### What biaxial strain in the (001) plane gives TiVO4 (I-4m2) the in-plane stress we want?

We want the biaxial strain in the (001) plane at which TiVO4 (I-4m2) has an in-plane stress of 1.96 GPa, to within 0.40 GPa, and we find it with PET-OMat-S calculations in UPET 0.3.1. Results can be obtained for -1.5, -0.75, +0.75 and +1.5 % and nothing in between.

A first calculation at -1.5 % yields -3.92 GPa. The value so far is too low. Since more stretching needs more tensile stress, the next setting to try is +0.75 %, which gives 2.02 GPa. With this result inside the tolerance, the search is complete after two runs. Between the runs, an interpolation puts the exact value of 1.96 GPa at about +0.727 %.